# What strain along [0001] under uniaxial stress gives Zn2Cd3O5 (R-3m) the volume per atom we want?

The question here is which strain along [0001] under uniaxial stress brings the volume per atom of Zn2Cd3O5 (R-3m) to 11.631 Å³, within 0.008 Å³. We answer it with r2SCAN calculations in the unnamed plane-wave code. The choice is limited to the settings that can actually be calculated, namely -1, 0, +1 and +2 %.

A first calculation at 0 % yields 11.646 Å³.

Physics gives a clear hint here, since stretching a crystal usually gives it more volume. As the value so far is too high, the next step is −1 %, which yields 11.608 Å³. The target of 11.631 Å³ turns out to lie in a gap between two neighbouring settings, −1 % and 0 %. Neither result is within the tolerance, so no setting qualifies. The closer one is 0 %, with 11.646 Å³, and a straight-line estimate between them places the target at about −0.4 %.